Mg5TeSe4 (I4/m): choosing the share of Se replaced by S to reach a target lattice parameter a

For Mg5TeSe4 (I4/m), we search for the share of Se replaced by S that brings the lattice parameter a to 8.56 Å within 0.02 Å. Each run is an HSE06 calculation in VASP 6.6.1. Only the settings 0, 25, 50, 75 and 100 % can be computed, and the search is restricted to these values.

A first run at 50 % yields 8.61 Å. This is too high, and one run does not tell us which way to go, so a second run is made at 0 %. It gives 8.78 Å. A straight line through the last two runs reaches the target at about 65 %. The nearest available setting is 75 %, which gives 8.53 Å. Between the neighbouring settings 50 % and 75 % the result crosses the target of 8.56 Å, but neither run is within the tolerance. We therefore report the closer one, 75 %, with 8.53 Å. A straight line through the two results suggests the target lies at about 66 %.